This example searches among 13 crystals of two elements. The goal is a longitudinal speed of sound of 12.49 km/s, within 0.30 km/s. Each run calculates one candidate with PET-OMat-S in UPET. The table lists the mean nearest-neighbour distance for each candidate. These values come from earlier calculations.

| candidate | structure | mean nearest-neighbour distance (Å) |
|---|---|---|
| Cd6Mo | Fm-3m | 3.01 |
| NiHg2 | P4/mmm | 2.71 |
| Rh2Ru5 | C2/m | 2.67 |
| GeC7 | P-43m | 1.65 |
| TiNb | Cmmm | 2.83 |
| SiC | rock salt | 2.03 |
| NiIr | Pmmn | 2.52 |
| Nb5P6 | P6_3/mcm | 2.52 |
| Cu7Rh | P-6m2 | 2.39 |
| Co7Pt | Fm-3m | 2.54 |
| Cu6Au | R-3m | 2.55 |
| MnMo3 | R-3m | 2.66 |
| Nb4C5 | I4/m | 2.18 |

What do earlier results tell us? For crystals of two elements, the longitudinal speed of sound is mostly lower when the mean nearest-neighbour distance is larger. We pick candidates with this in mind.

The first candidate is TiNb. Its longitudinal speed of sound comes out as 4.95 km/s. Too low. We move to a smaller mean nearest-neighbour distance and choose SiC (2.03 Å). This gives 12.18 km/s. We are too low. A crystal with a smaller mean nearest-neighbour distance should help. GeC7 has 1.65 Å and gives 12.39 km/s. This crystal is the one we were looking for.